Search over biaxial strain in its plane for a target mean nearest-neighbour distance in Mo2SeS3 (single layer)

For Mo2SeS3 (single layer), the biaxial strain in its plane is adjusted until the mean nearest-neighbour distance comes to 2.4225 Å, within 0.0007 Å. The mean nearest-neighbour distance is calculated with PBEsol in GPAW 26.7.0. Runs are available only at 0, +0.5, +1 and +2 %.

At +0.5 %, the first run gives 2.4126 Å. The last result was too low. The next setting was chosen on the side indicated by a known effect. That effect is that stretching a crystal usually moves its atoms apart. With +2 %, the value is 2.4227 Å. The value 2.4227 Å at +2 % lies within the tolerance. The target of 2.4225 Å is reached. Interpolation between the runs puts an exact 2.4225 Å at about +1.970 %.